Which of 12 crystals that contain nickel has a longitudinal speed of sound of 5.6 km/s, within 0.1 km/s? To answer this, the candidates are calculated one at a time with SevenNet-0 in SevenNet 0.13.0. Below, the mean nearest-neighbour distance of each candidate is given. All values stem from earlier calculations.

<table>
<tr><th>candidate</th><th>mean nearest-neighbour distance (Å)</th></tr>
<tr><td>Al3CoNiPt (P4mm)</td><td>2.520</td></tr>
<tr><td>NiCuRh (I4mm)</td><td>2.535</td></tr>
<tr><td>NiCu2Ag (Cm)</td><td>2.528</td></tr>
<tr><td>FeCo2Ni (P3m1)</td><td>2.428</td></tr>
<tr><td>InNiCuAg (Pmmm)</td><td>2.720</td></tr>
<tr><td>BeAl2Ni3 (P-3m1)</td><td>2.395</td></tr>
<tr><td>NiPd (WC type)</td><td>2.623</td></tr>
<tr><td>Fe3Ni4 (C2/m)</td><td>2.413</td></tr>
<tr><td>Ni2CuPt12 (I4/m)</td><td>2.702</td></tr>
<tr><td>FeCoNi2 (Pmm2)</td><td>2.457</td></tr>
<tr><td>Mg2Ni3B (R-3m)</td><td>2.340</td></tr>
<tr><td>NiPdPtRu (Pmmm)</td><td>2.699</td></tr>
</table>

The choice is guided by earlier results. For crystals that contain nickel, those with a larger mean nearest-neighbour distance mostly show a lower longitudinal speed of sound.

Mg2Ni3B is the first candidate. Its longitudinal speed of sound is 6.2 km/s. The value is too high. So the search moves to a larger mean nearest-neighbour distance. The next candidate is FeCo2Ni (2.428 Å), which gives 5.7 km/s. That matches the target. No further crystal needs to be checked.